## Search over biaxial strain in the (001) plane for a prescribed in-plane stress of Au2Pb (cubic Laves)

At which biaxial strain in the (001) plane does the in-plane stress of Au2Pb (cubic Laves) come to -2.27 GPa within 0.20 GPa? This was determined from a series of PBEsol calculations performed with VASP. Runs are available at -2, -1, +1 and +2 % and at no other settings.

At -1 %, the calculated value is -1.32 GPa. Given that more stretching needs more tensile stress, and that the value found so far is too high, the search continues at -2 %. The result there is -2.19 GPa. The search therefore ends at -2 %, with -2.19 GPa, after two runs.